Screening crystals that contain zinc for a chosen formation energy

We seek a crystal among 15 crystals that contain zinc with a formation energy of −0.8665 eV/atom, within 0.0600 eV/atom. The formation energy is computed for one candidate at a time. The calculations use PBE+D3(BJ) in SIESTA. The volumes per atom below are taken from earlier calculations, one per candidate.

| candidate | structure | volume per atom (Å³) |
|---|---|---|
| MgZnGe2O6 | R3 | 10.2 |
| MgZnCd2Se4 | P1 | 27.0 |
| MgZnCd2Te4 | I-4 | 32.9 |
| ZnSe | wurtzite | 23.3 |
| CaZnSi2O6 | C2/c | 11.1 |
| Mg3Zn2S5 | Immm | 16.8 |
| Zn3Hg3Te2Se3S | P31m | 27.5 |
| CaZn3O4 | P-43m | 13.2 |
| MgZnCdHgTe4 | I-4 | 33.0 |
| MgZnHg2Te4 | I-4 | 33.2 |
| ZnIn2S4 | spinel | 21.6 |
| Zn3AlGaN4 | Cc | 14.2 |
| ZnIn2TeSe3 | Cm | 29.0 |
| MgZnCd2Se4 | Imm2 | 27.0 |
| ZnCdTe2 | R3m | 31.9 |

The choice rests on earlier results for crystals that contain zinc. There, a larger volume per atom mostly comes with a higher formation energy.

First candidate: MgZnCdHgTe4, with a formation energy of −0.3581 eV/atom. This is too high. So a crystal with a smaller volume per atom comes next. That is Zn3Hg3Te2Se3S, with a volume per atom of 27.5 Å³. It gives −0.3323 eV/atom. Zn3Hg3Te2Se3S breaks the rule of thumb. Its result moved away from the target. The volume per atom does not settle the matter alone. We keep searching. Since the value is too high, the search moves to a smaller volume per atom: ZnIn2S4 (21.6 Å³), giving −0.8367 eV/atom. That is the crystal we wanted. The search took three runs.